**Search over the biaxial strain in the (001) plane for a target mean nearest-neighbour distance of ThPd2Si2 (I4/mmm)**

This search looked for the biaxial strain in the (001) plane that gave ThPd2Si2 (I4/mmm) a mean nearest-neighbour distance of 2.582 Å, within 0.001 Å. The mean nearest-neighbour distance was calculated with AM05, using VASP 6.6.1. For this question, the available settings were 0, +0.8, +1.6 and +2.4 %, and each run used one of these values.

I started at +1.6 %, which gave 2.577 Å.

At this point the value was too low. From physics, stretching a crystal usually moves its atoms apart. Following this, +2.4 % was run next and gave 2.582 Å.

This was within the tolerance of the target, so the search ended.